Choosing from crystals that contain caesium by electronic permittivity

I looked for a crystal among 9 crystals that contain caesium with an electronic permittivity of 4.8 within 0.1, calculating one candidate at a time with LDA in Quantum ESPRESSO 7.5. The geometries come from a prior relaxation with PBEsol.

Earlier calculations already give the minimum direct gap of every candidate. They are listed below.

| candidate | minimum direct gap (eV) |
|---|---|
| Cs2TeCl6 (Fm-3m) | 2.733 |
| Cs2O (R-3m) | 1.397 |
| CsKHCl (P4mm) | 2.996 |
| Cs2NaLaCl6 (Fm-3m) | 4.984 |
| CsH (rock salt) | 1.881 |
| Cs2PtCl6 (Fm-3m) | 1.871 |
| CsMgF3 (cubic perovskite) | 6.764 |
| CsAlO2 (Fd-3m) | 4.360 |
| Cs3BrCl2 (P-6m2) | 4.181 |

For crystals that contain caesium, earlier results show a lower electronic permittivity mostly in those with a larger minimum direct gap. The search follows this.

1. For Cs3BrCl2, the first candidate, the result is 2.6.
2. That is too low, so the next candidate has a smaller minimum direct gap: Cs2O, at 1.397 eV. It gives 4.8.

This crystal is the one being sought, so the search ends after two runs.